Locating a wanted band gap among crystals that contain silver

The task in this entry is to find, among 11 crystals that contain silver, one whose band gap is 2.761 eV within 0.100 eV. Each candidate is calculated separately with HSE06 in VASP 6.6.1. Before these calculations I relaxed the crystal structures with a different method, r2SCAN. The table below gives the known mean atomic mass of all candidates.

| candidate | mean atomic mass (u) |
|---|---|
| Al4Ag3AuO8 (Imm2) | 47 |
| Ag2PdO2 (Immm) | 71 |
| YTi2AgO6 (Pmn2_1) | 39 |
| MgAg2GeSe4 (Ama2) | 79 |
| TlAgSe (Pnma) | 130 |
| ScAgO2 (R-3m) | 46 |
| Ag3PS3 (R3c) | 64 |
| GaCd2AgO4 (I-4) | 58 |
| Ga2CuAgSe4 (I-4) | 78 |
| VAgO3 (R-3) | 41 |
| Ag4TeS5 (I4/m) | 72 |

Earlier results for crystals that contain silver show that those with a higher mean atomic mass mostly have a smaller band gap, and I use this to guide the choice.

1. Beginning with GaCd2AgO4, I get 1.100 eV.
2. To bring the value up I take YTi2AgO6, whose mean atomic mass of 39 u is lower. It yields 2.914 eV.
3. Drawing a straight line through the two latest results, I expect the target at a mean atomic mass of roughly 41 u. Among those left, VAgO3, at 41 u, is nearest, and I obtain 2.613 eV.

After three runs, I have not found a suitable crystal. The results and the search rule place the mean atomic mass of the wanted crystal between 39 u and 41 u, and no candidate left untried lies in that interval. The nearest value I obtained was 2.613 eV, for VAgO3.